### Screening crystals of space group P4/mmm for a wanted density

Among 13 crystals of space group P4/mmm, we search for one with a density of 12.427 g/cm³ within 0.300 g/cm³, calculating each candidate separately with PBEsol in GPAW.

For every candidate, the mean atomic mass is known beforehand, as shown below.

```
candidate   mean atomic mass (u)
Sr2TiRuO6                  42.02
HfTiGe2                    92.90
RbSr3AsSe2                 83.03
CdHgTeS                   118.16
ZnFeO2                     38.31
Rb5PCl2                    66.15
Sc2BiIO4                   61.22
HfTi2PbS6                  67.38
GaTlTe2                   132.33
PdRuMo2                    99.85
LuYTl6                    186.27
MnFePt6                   160.16
MnFePd6                    93.66
```

Earlier results for crystals of space group P4/mmm show that those with a higher mean atomic mass mostly have a higher density. This was used to guide the choice of the next candidate.

The first calculation, for HfTi2PbS6, gives 5.780 g/cm³. The value lies below the target. The next candidate, GaTlTe2, has a higher mean atomic mass of 132.33 u and gives 7.812 g/cm³. Since the value is too low, the next candidate is LuYTl6, with a higher mean atomic mass of 186.27 u. Its result is 12.338 g/cm³. This crystal meets the target within the tolerance, which ended the search after three runs.